Among 15 films with (001) faces, we search for one with an ionisation energy of 4.598 eV within 0.200 eV, calculating each candidate separately with PBE in VASP 6.6.1.

Earlier calculations provide the band gap of each candidate, as listed below.

\begin{tabular}{lrrr}
\hline
candidate & crystal structure & film & band gap (eV) \\
\hline
ZnWO4(001) & P2/c & 7.5 Å & 2.74 \\
MgTi2O5(001) & Cmcm & 15.2 Å & 2.16 \\
NaMgAs(001) & P4/nmm & 14.4 Å & 0.99 \\
LaLuO3(001) & P2\_1/m & 13.3 Å & 2.71 \\
Si2Ge(001) & C2/c & 6.5 Å, H-capped & 1.11 \\
Hf2S3O(001) & P2\_1 & 19.7 Å & 1.38 \\
TiO2(001) & Pbcn & 4.9 Å & 2.50 \\
MgC2(001) & I4/mmm & 8.4 Å & 2.70 \\
MgH2(001) & rutile & 9.0 Å & 3.41 \\
LuScO3(001) & – & 12 Å, O at the surface & 3.92 \\
Na2InCuP2(001) & – & 7 Å, Na at the surface & 0.16 \\
ScAlO3(001) & Pnma & 9.9 Å & 3.51 \\
CaO(001) & rock salt & 19.4 Å & 2.94 \\
MgF2(001) & rutile & 10.8 Å & 5.97 \\
Mg2ZnO3(001) & Immm & 4.5 Å & 0.37 \\
\hline
\end{tabular}

For films with (001) faces, earlier results show that a larger band gap mostly goes with a higher ionisation energy, and the choice of candidates followed this trend.

ZnWO4(001) is calculated first, with a result of 7.544 eV.

Because this is too high, we move to a smaller band gap and calculate Na2InCuP2(001), whose band gap is 0.16 eV. This gives 2.269 eV.

A straight line through the last two results puts the target at a band gap of about 1.30 eV. Of the remaining candidates, Hf2S3O(001) comes nearest (1.38 eV), and it gives 5.158 eV.

A straight line through the last two results suggests a band gap near 1.14 eV. Of those remaining, Si2Ge(001) (1.11 eV) is closest, and it gives 4.703 eV.

The result matches the target of 4.598 eV within the tolerance, so this crystal is the one sought.